At which pressure does the density of ZrPtGe (half-Heusler) come to 10.606 g/cm³, within 0.020 g/cm³? I tried to answer this with SCAN calculations in VASP 6.6.1. The settings available to me were limited to 0, 2, 4 and 6 GPa.

My first run, at 0 GPa, gives 10.378 g/cm³.

So far the value was too low. It is well established that pressure raises the density, so the next setting to try was 2 GPa, and it gave 10.497 g/cm³.

By a straight line through the last two points, the target should lie around 3.8 GPa. At 4 GPa, the nearest setting, the result is 10.611 g/cm³.

That is close enough to the target of 10.606 g/cm³, so the search ends after three runs.